Which of 11 crystals that contain sulfur has a mean nearest-neighbour distance of 2.61 Å, within 0.01 Å? The mean nearest-neighbour distance is calculated with vdW-DF-C09 in SIESTA for one candidate at a time.

The mean atomic mass of each candidate is already known and is listed below.

```
candidate  structure  mean atomic mass (u)
CaZnCdS3        P3m1                  52.3
Al2SeS         P-6m2                  41.2
Zn2Ga2S5       P-3m1                  47.8
Re2TeS3         P3m1                  99.4
CdHgTeS         P3m1                 118.2
Sr2CuSO2        Immm                  50.5
W2TeS3          P3m1                  98.6
Ga2SeS         P-6m2                  62.6
Zn2Al2S5       P-3m1                  38.3
NbSn3S8        P-3m1                  58.8
MoS2             R3m                  53.4
```

Previous results for crystals that contain sulfur show mean atomic mass and mean nearest-neighbour distance rising mostly together, those with a higher mean atomic mass having a larger mean nearest-neighbour distance. This guides the selection.

The search starts with Re2TeS3, which gives 2.46 Å. The value falls short of the target, so the search moves to a higher mean atomic mass, taking CdHgTeS (118.2 u). Its result is 2.61 Å. The result agrees with 2.61 Å within the tolerance, which identifies this crystal as the one sought.